Which of 12 crystals that contain cadmium has a formation energy of -1.9739 eV/atom, to within 0.0700 eV/atom? To answer this, the formation energy is calculated with SevenNet-0 in SevenNet 0.13.0 for one candidate at a time. Known values of the mean atomic mass for all candidates are collected in the table below.

```
candidate,structure,mean atomic mass (u)
Al4CdCuO8,F-43m,29.4
CdPbF4,R-3m,65.9
Cd4TeSeS2,Amm2,90.0
Zn3Cd3Se2S4,P3m1,68.3
Sc2Cd3SnO8,Cm,48.1
LiCdF3,cubic perovskite,35.3
Cd7HgTe2S6,P3m1,89.7
BeCd3Te2Se2,P3m1,94.9
Mg2Zn3CdO6,R3,37.8
SrCaCd2O4,P4/mmm,52.1
Ca2ZnCdO4,P4/mmm,40.2
CdSnO3,R32,55.8
```

In earlier results for crystals that contain cadmium, the mean atomic mass and the formation energy mostly rise together, those with a higher mean atomic mass having a higher formation energy. This serves as a guide to the choice.

1. For CdSnO3, the first candidate, the calculation yields -1.4337 eV/atom.
2. To lower the result, the search moves to a lower mean atomic mass, selecting Ca2ZnCdO4 (40.2 u). The value obtained is -2.0525 eV/atom.
3. This result is too low, so a crystal with a higher mean atomic mass is taken next: Sc2Cd3SnO8, with a mean atomic mass of 48.1 u. It gives -1.9967 eV/atom.

This crystal is therefore the one sought, and the search ends.